### A search among crystals that contain magnesium for a given effective electron mass

The goal was to identify which of 12 crystals that contain magnesium has an effective electron mass of 0.40 mₑ to within 0.02 mₑ. For this purpose, the effective electron mass was calculated with WC in GPAW 26.7.0, one candidate after another. All calculations were performed on structures that had previously been relaxed with PBE. Values of the band gap for all candidates are available from earlier calculations and are listed below.

| candidate | structure | band gap (eV) |
|---|---|---|
| MgZnSiGeO6 | R3 | 3.316 |
| Mg2SiGeO6 | R3 | 4.343 |
| Mg3Zn2Be3S8 | C2/m | 0.963 |
| Mg6Te5S | Cm | 1.808 |
| Mg4Te3Se | P3m1 | 1.862 |
| MgCd5Se3S3 | P3m1 | 0.662 |
| MgCd2Se2S | Imm2 | 1.028 |
| MgGeO3 | C2/m | 2.539 |
| BaNa2MgPNO8 | P3 | 4.423 |
| MgSiO3 | R3c | 5.048 |
| MgZnCdO3 | P3m1 | 0.946 |
| MgHfO3 | C2/m | 3.660 |

Since earlier results for crystals that contain magnesium show that a larger effective electron mass is mostly found where the band gap is larger, the search was directed accordingly. We began with MgCd2Se2S, for which the calculation yields 0.12 mₑ. The value falls short of the target, and we therefore selected MgZnSiGeO6, whose band gap of 3.316 eV is larger. Its calculation gives 0.32 mₑ. A straight line through the last two results puts the target at a band gap of about 4.231 eV. Of those left, Mg2SiGeO6 comes nearest (4.343 eV), and it gives 0.39 mₑ. This candidate is accordingly the crystal in question, which brought the search to an end.